## Which of the crystals that contain chlorine reaches the wanted band gap

The question here is which of 10 crystals that contain chlorine has a band gap of 4.311 eV, within 0.200 eV. The band gap is calculated for one candidate at a time with AM05 in Elk. The structures used here were relaxed beforehand with PBE, a separate method from the one used for the properties.

For all candidates the mean atomic mass is known in advance, as the following table shows.

```
candidate   structure  mean atomic mass (u)
Na4Br3Cl        Pm-3m                    46
GaCuAsCl   I2_12_12_1                    61
CsGeCl3           R3m                    62
AgCl        rock salt                    72
Rb4Br3Cl        Pm-3m                    77
RbCl        CsCl type                    60
RbCl        rock salt                    60
AgCl         wurtzite                    72
AgCl        CsCl type                    72
Mn2BiCl         P-6m2                    89
```

Since, among crystals that contain chlorine, the band gap has mostly been smaller where the mean atomic mass is higher, the workflow takes this into account when choosing the next candidate.

1. Starting the search, AgCl (CsCl type) is calculated first and gives 0.468 eV.
2. With the last result too low, Na4Br3Cl is chosen next for its lower mean atomic mass of 46 u. Its calculation gives 4.277 eV.

With this value the crystal meets the requirement, and no further candidates need to be calculated.